There are 13 crystals of three elements. We need one with a density of 6.94 g/cm³ within 0.20 g/cm³. Each candidate is run separately with PBE in the unnamed plane-wave code. Candidates and their known mean atomic mass:

```
candidate     structure  mean atomic mass (u)
CaBC           P6_3/mmc                 20.97
Nb2PdSe4          P-3m1                 86.87
Y2RhC3         P6_3/mmc                 52.79
CuCrO2     chalcopyrite                 36.88
Mg2GeN             Immm                 33.81
TiMoSi4            Cmmm                 42.69
ZrWSe3            P-3m1                102.40
Y3NbN4             P6mm                 51.96
SrTa2O5            Cmmm                 66.19
Be3CdS2          P4/mmm                 33.93
TlBiS2             R-3m                119.37
Bi2Te2O3          P-3m1                103.02
WB4C              F-43m                 39.85
```

Earlier results for crystals of three elements show that a higher mean atomic mass mostly goes with a higher density. This guides the choice.

We start with Nb2PdSe4. Result: 6.59 g/cm³. Too low, so we look for a higher mean atomic mass. Bi2Te2O3 has 103.02 u. It gives 7.21 g/cm³. Linear estimate from the last two results: mean atomic mass near 95.99 u. Closest remaining candidate: ZrWSe3, at 102.40 u. Result: 6.93 g/cm³. This is the crystal in question, and the search is done.